We ask which of 12 crystals that contain rhenium has a maximum zone-centre phonon frequency without LO shift of 401.1 cm⁻¹, within 3.0 cm⁻¹. The maximum zone-centre phonon frequency without LO shift is calculated with PBE+D3(BJ) in the unnamed code, one candidate at a time.

We start from the mean atomic mass of the candidates, which is known and listed here.

```
candidate  structure  mean atomic mass (u)
ReSeS            R3m                 99.08
NbReS4         P-6m2                 67.89
ReMoS4            Pm                 68.40
ReTeS         P6_3mc                115.29
Re2SeS3         P3m1                 91.26
ReMoS4          Pmmn                 68.40
Re2Se3S        P-3m1                106.90
ReTeS            R3m                115.29
ReMo3S8        P-6m2                 60.88
PtReS4          P2/m                 84.92
ReW2MoS8        Pmm2                 75.53
ReTeS          P-6m2                115.29
```

For crystals that contain rhenium, earlier results indicate that the maximum zone-centre phonon frequency without LO shift is mostly lower where the mean atomic mass is higher. This relation helps in choosing which candidate to try.

For ReTeS (R3m), the first candidate, the calculated maximum zone-centre phonon frequency without LO shift is 376.5 cm⁻¹. That falls short of the target, which points to a lower mean atomic mass. The next candidate is ReSeS (99.08 u), and it yields 355.7 cm⁻¹. The value for ReSeS went away from the target rather than toward it. Clearly the mean atomic mass is not the whole story, and the search continues. As the value is too low, the next candidate should have a lower mean atomic mass. For ReMoS4 (Pm), with 68.40 u, the calculation gives 402.1 cm⁻¹. That crystal meets the target within the tolerance, so the search concludes here, having taken three runs.